The question is at which biaxial strain in the (10-10) plane the volume per atom of AlGa5InSb7 (R3m) reaches 31.28 Å³, within 0.05 Å³. Calculations with PBE in VASP are used to answer it. Calculations are available only at 0, +0.8, +1.6 and +2.4 %.

A first run at +2.4 % gives 31.99 Å³.

So far the value is too high. The relevant fact is that stretching a crystal usually gives it more volume. Accordingly, +1.6 % is tried next. Its result is 31.64 Å³.

A linear estimate based on the two most recent runs gives about +0.78 %. The nearest setting available is +0.8 %, and the result there is 31.28 Å³.

This lies within the tolerance of the target, and the search ends.

The table below lists all runs described above. They appear in the order in which they were made.

\begin{tabular}{lr}
\hline
strain (\%) & volume per atom (Å³) \\
\hline
2.4 & 31.99 \\
1.6 & 31.64 \\
0.8 & 31.28 \\
\hline
\end{tabular}